The aim is to find, among 9 crystals that contain titanium, one with a minimum optical phonon frequency of 130.5 cm⁻¹ ± 20.0 cm⁻¹. Candidates are calculated one by one with rev-vdW-DF2 in CP2K. We already have the mean atomic mass for every candidate, as follows.

| candidate | structure | mean atomic mass (u) |
|---|---|---|
| TiSeS | P3m1 | 52.97 |
| TiPd3 | Cu3Au type | 91.78 |
| TiB2 | P6/mmm | 23.16 |
| TiAl | P4/mmm | 37.42 |
| Ti2Se3S | P3m1 | 60.78 |
| Ti2Si | R-3m | 41.27 |
| TiNbW2Si4 | Pmm2 | 77.60 |
| TiH2 | fluorite | 16.63 |
| TiGeO3 | R-3 | 33.70 |

The choice is guided by earlier results for crystals that contain titanium. In these, the minimum optical phonon frequency is mostly lower where the mean atomic mass is higher. First candidate: Ti2Se3S. Result: 33.2 cm⁻¹. To bring the value up, a crystal with a lower mean atomic mass is chosen. This is TiSeS (52.97 u), which gives 126.1 cm⁻¹. This meets the target of 130.5 cm⁻¹. The search ends here.